A target band gap of 5.566 eV for K3I2Cl (P-3m1), within 0.010 eV, is approached by varying the biaxial strain in the (11-20) plane, with each run computed using PBE0 in PySCF 2.15.1. The crystal structures were not relaxed in these calculations but taken from a prior relaxation with r2SCAN. Only the settings -2.4, -1.2, 0, +1.2 and +2.4 % were accessible to the calculations.

An initial run at -1.2 % yields 5.540 eV.

This falls short of the target, and with only one run available the direction of change is unknown. A run at +1.2 % gives 5.422 eV.

As the value moved away from the target, the search is turned around, and the next run at -2.4 % yields 5.571 eV.

The result falls within the tolerance, and the search was terminated at this point.